# Pressure and the minimum optical phonon frequency of Sb2Te3 (R-3m)

Calculations with PBE+D3 in CP2K show at which pressure the minimum optical phonon frequency of Sb2Te3 (R-3m) comes to 64 cm⁻¹, within 1 cm⁻¹. Only the settings 0, 2, 4, 6 and 8 GPa are available for runs.

A first run at 0 GPa gives 51 cm⁻¹. The search started from an extreme setting. That run gave a value that was too low. All remaining settings therefore lie on one side. The next choice was 4 GPa, which gave 64 cm⁻¹. This is within the tolerance, and the search ends.